Target: a transverse speed of sound of 1.969 km/s, within 0.070 km/s. The candidates are 13 crystals with the Heusler structure. Their transverse speed of sound is calculated one by one with LDA in SIESTA. For all candidates, the mean atomic mass is known in advance. The values follow.

| candidate | mean atomic mass (u) |
|---|---|
| Hf2CoPd | 130.58 |
| Ga2RhRu | 85.86 |
| MgNi2Sn | 65.10 |
| NaLi2Pb | 61.02 |
| Al2CoCu | 44.11 |
| CsNa2Bi | 96.97 |
| AlRu2Mo | 81.27 |
| LiAlAg2 | 62.42 |
| HfAlCu2 | 83.14 |
| LiGa2Ni | 51.27 |
| LiSc2Co | 38.95 |
| LiCo2Si | 38.22 |
| LiAlAu2 | 106.97 |

Among crystals with the Heusler structure, a higher mean atomic mass mostly goes with a lower transverse speed of sound. Earlier results show this. The choice of candidate follows from it. The first candidate is LiAlAg2. Its transverse speed of sound comes out at 2.476 km/s. This lies above the target. The search moves to a higher mean atomic mass. The candidate is HfAlCu2 (83.14 u), and it gives 2.531 km/s. The value for HfAlCu2 lies further off than before. Other things besides the mean atomic mass matter. The search proceeds. Since the value is too high, we try LiAlAu2, whose mean atomic mass is higher at 106.97 u. The result is 1.918 km/s. It matches the target of 1.969 km/s. The search stops after three runs.